The aim is to find the strain along [001] under uniaxial stress at which the volume per atom of MgO (rock salt) reaches 8.923 Å³, to within 0.010 Å³. Calculations with LDA in GPAW are used for this. Only the following settings can be calculated: -2, -1, 0, +1 and +2 %.

First run: 9.025 Å³ at 0 %.

The value so far is too high. Since stretching a crystal usually gives it more volume, the next setting is −2 %, which gives 8.929 Å³. That is close enough to 8.923 Å³, and the search finishes here.